### Target transverse strain of Ta2Co9Mo (R-3m) via control of strain along [0001] under uniaxial stress

This search determines the strain along [0001] under uniaxial stress that brings the transverse strain of Ta2Co9Mo (R-3m) to -0.16 %, within 0.04 %. Calculations use PBEsol and are performed in VASP. Runs are available only at the following settings: -1.6, -0.8, +0.8 and +1.6 %.

First run: setting +1.6 %, result -0.36 %. As a crystal that is stretched in one direction usually shrinks across it, a value that is too low indicates on which side to continue. The next run uses -0.8 % and yields 0.20 %. The last two results, joined by a straight line, put the target near +0.74 %. The run is made at +0.8 %, the closest available setting, and gives -0.18 %. This is within the tolerance, and the search ends.